At what pressure does H2C4SN (P2_1/c) reach a maximum zone-centre phonon frequency without LO shift of 3151 cm⁻¹, to within 2 cm⁻¹? Calculations with rVV10 in the unnamed plane-wave code answer this. We can run calculations at 0, 2, 4 and 6 GPa and at no other settings.

The search begins with a run at 6 GPa, giving 3177 cm⁻¹.

With the first run at the end of the available range and its result too high, the search can only move one way. Next is 4 GPa, which gives 3164 cm⁻¹.

On a straight line through the two most recent points, the target would be met at about 2.0 GPa. The closest available setting, 2 GPa, gives 3151 cm⁻¹.

That is within the tolerance, and the search is complete.